Adjusting the biaxial strain in the (100) plane to reach a set strain normal to the plane in ZrNiSi2 (Pmn2_1)

The aim was to find the biaxial strain in the (100) plane for which ZrNiSi2 (Pmn2_1) has a strain normal to the plane of 0.652 %, to a tolerance of 0.100 %. Calculations were carried out with PBE in CP2K. Runs are available at -1.5, -0.75, +0.75 and +1.5 % and at no other settings.

An initial calculation at -1.5 % returned 1.334 %. The next setting, -0.75 %, was selected on physical grounds: the value so far was too high, and a crystal that is stretched in a plane usually gets thinner across it. This run gave 0.651 %. The result is within the tolerance, and no further runs were needed. In total the search took two runs. By interpolation, the precise value of 0.652 % corresponds to about -0.751 %.